How the biaxial strain in the (0001) plane sets the minimum direct gap of BN (P6_3/mmc)

Using LDA in Elk, we will search for the biaxial strain in the (0001) plane at which the minimum direct gap of BN (P6_3/mmc) comes to 3.275 eV, allowing a deviation of 0.008 eV. These calculations start from structures that had already been relaxed with rev-vdW-DF2. You cannot pick any value you like here. Runs are possible at -0.75, 0, +0.75 and +1.5 %, and at no other settings.

Starting at 0 %, the result is 3.390 eV. This value is above the target, and one point alone does not show the direction to move. A second run at +1.5 % gives 3.278 eV. Here the result matches the target of 3.275 eV within the tolerance, and the search ends.